CoCu2SiS4 (I-42m): adjusting the pressure to match a given lattice parameter a

The task: find the pressure at which CoCu2SiS4 (I-42m) has a lattice parameter a of 5.116 Å, give or take 0.009 Å. Each trial is a MACE-MPA-0 calculation run in MACE 0.3.16. Only the settings 0, 2.5, 5 and 10 GPa are open to us, so we work with these.

We start at 2.5 GPa. The result is 5.161 Å. The current value is too high, and pressure usually shortens the lattice parameters. Both together point to 10 GPa as the next setting. Running it gives 5.034 Å. A straight line through the last two runs reaches the target at about 5.2 GPa. The nearest available setting is 5 GPa, and it gives 5.111 Å. This is within the tolerance, so the search ends here.